**Finding the thickness of a film with (10-10) faces that gives AlP (wurtzite) a chosen minimum direct gap**

For AlP (wurtzite), we look for the thickness of a film with (10-10) faces at which the minimum direct gap comes to 1.817 eV, within 0.002 eV. Each run is a calculation with PBEsol in VASP. Calculations are available only at the following settings: 6.7, 10, 13.4 and 16.7 Å.

At 10 Å, the first calculation gives 1.842 eV. The value is too high. Since one run cannot tell us in which direction to move, we try a second setting, 13.4 Å, and obtain 1.822 eV. The direction was right, but the step was too small. A run further on, at 16.7 Å, gives 1.818 eV. That is close enough to 1.817 eV, and the search stops after three runs.

To summarize, the table that follows gives each run in turn, in the order in which they were made.

```
thickness (Å),minimum direct gap (eV)
10,1.842
13.4,1.822
16.7,1.818
```